**Adjustment of biaxial strain in the (001) plane to reach a set band gap for NaBr (rock salt)**

The aim was to find the biaxial strain in the (001) plane at which the band gap of NaBr (rock salt) reached 5.486 eV, within 0.009 eV. This was determined by calculations with HSE06@PBE in GPAW. The crystal structures had been relaxed beforehand with PBEsol. Calculations could be carried out only at -3.6, -2.4, -1.2 and 0 %.

A first calculation at 0 % yielded 5.307 eV. The first run, at an extreme setting, had fallen short of the target. With only one direction open, -2.4 % came next. Its result was 5.418 eV. The straight line through the two most recent results crossed the target near -3.9 %. At -3.6 %, the nearest available setting, the result was 5.481 eV. This was within the tolerance, and the search ended.